We searched for the biaxial strain in its plane that gave MoTeSe (single layer) a maximum zone-centre phonon frequency without LO shift of 323.1 cm⁻¹, within 0.7 cm⁻¹. The calculations used LDA in SIESTA 5.4.2. We could run the calculations at 0, +1.2, +2.4 and +4.8 % and at no other settings.

First we tried 0 %. That gave 324.6 cm⁻¹. The first run had used the setting at one end of the range. Its result was too high. Only settings on one side were left. The next was +1.2 %. It gave 321.1 cm⁻¹. No setting met the tolerance. The target of 323.1 cm⁻¹ lay between the results of two neighbouring settings, 0 % and +1.2 %. Of the two, 0 % came closer, with 324.6 cm⁻¹. Joining the two results by a straight line gave about +0.5 % for the target.